Target: a minimum direct gap of 2.0 eV within 0.1 eV. Candidates: 11 crystals that contain lanthanum. Calculations: PBEsol, GPAW 26.7.0, one at a time. For each candidate, the mean nearest-neighbour distance is already available from earlier calculations:

```
candidate           mean nearest-neighbour distance (Å)
LaLuAl2O6 (P-3m1)                                1.9464
LaTiAlPbO6 (F-43m)                               2.0721
LaSc2F9 (Cmmm)                                   2.0485
BaLaBiI8 (C2)                                    3.2586
Sr2LaNbO6 (I4/m)                                 2.1440
KLaO2 (P6_3/mmc)                                 2.4416
LaTlSe2 (R-3m)                                   3.0657
LaAlO3 (P-3m1)                                   2.1226
LiLaW2Se8 (I-4)                                  2.4393
LaH2F (P4/mmm)                                   2.3022
La2Ti2O7 (Fd-3m)                                 2.0572
```

Trend for crystals that contain lanthanum from earlier results: larger mean nearest-neighbour distance, mostly smaller minimum direct gap. The candidates are chosen accordingly.

Starting with LiLaW2Se8, the minimum direct gap comes out as 0.4 eV. The result falls short of the target. Next: LaLuAl2O6, whose mean nearest-neighbour distance is smaller (1.9464 Å). Result: 3.6 eV. The linear estimate for the mean nearest-neighbour distance is about 2.1928 Å, and of the remaining candidates Sr2LaNbO6 comes nearest, with 2.1440 Å. It gives 3.3 eV. The result exceeds the target. Next: LaH2F, whose mean nearest-neighbour distance is larger (2.3022 Å). Result: 2.1 eV. This crystal is the one sought, and the search ends.